### Search for a given ionisation energy among films with (010) faces that contain selenium

For 12 films with (010) faces that contain selenium, the ionisation energy is calculated successively with LDA in GPAW 26.7.0 until one is found with a value of 5.35 eV, within 0.06 eV.

The band gaps of the candidates are known from previous calculations and are given below.

| candidate | crystal structure | film | band gap (eV) |
|---|---|---|---|
| LiSbSe2(010) | Cm | 5.6 Å | 0.229 |
| MgZn2SeS2(010) | – | 12 Å, Se at the surface | 2.109 |
| Ge2Sb2Se5(010) | Cm | 11.2 Å | 0.461 |
| Pt3Se4S2(010) | Cm | 3.7 Å | 0.193 |
| BiSeI(010) | Pnma | 4.2 Å | 1.736 |
| Zn3SeS2(010) | Cc | 5.7 Å | 2.099 |
| Sb4Te3Se3(010) | Cm | 6.2 Å | 0.281 |
| GeSe2(010) | Fdd2 | 15.5 Å | 1.297 |
| ZnCd2SeS2(010) | Cm | 6.0 Å | 1.708 |
| Sc2GeTe3Se(010) | Imm2 | 5.7 Å | 0.341 |
| SiSe2O6(010) | P2_1/c | 6.5 Å | 2.457 |
| Bi3SbTe5Se(010) | Cm | 8.6 Å | 0.299 |

Prior results for films with (010) faces that contain selenium suggest that the ionisation energy is mostly higher where the band gap is larger, and the search makes use of this relation.

Starting with Zn3SeS2(010), the calculated ionisation energy amounts to 6.06 eV. As the result is too high, GeSe2(010) is chosen next, its band gap of 1.297 eV being smaller. It produces 5.92 eV. The value lies above the target. The next candidate is therefore Ge2Sb2Se5(010), with a smaller band gap of 0.461 eV, and its calculation yields 4.71 eV. Taken together with the guiding rule, the results place the band gap of the desired crystal between 0.461 eV and 1.297 eV, in keeping with the target of 5.35 eV. No candidate yet to be examined has a band gap in this range, and the search therefore concluded without a result. Of the crystals computed, GeSe2(010) came closest, with 5.92 eV.